Among 8 crystals of space group R-3, one is to be found whose bulk modulus equals 379 GPa within a tolerance of 5 GPa. The candidates are calculated one after another, with r2SCAN in VASP. The table below lists the volume per atom of the candidates, taken from earlier calculations.

```
candidate,volume per atom (Å³)
Te,36.844
Si,18.144
KTaO3,15.283
YScO3,13.102
C,5.638
SnPbO3,17.179
CaSnO3,13.470
BaSnO3,16.220
```

Earlier results for crystals of space group R-3 show a tendency for a larger volume per atom to go with a lower bulk modulus, and this tendency guides the search.

The search is begun with SnPbO3, for which 36 GPa is obtained. A value below the target calls for a crystal with a smaller volume per atom. The choice falls on C (5.638 Å³), which yields 377 GPa. This result is within the tolerance of the target, so the search among the crystals is complete.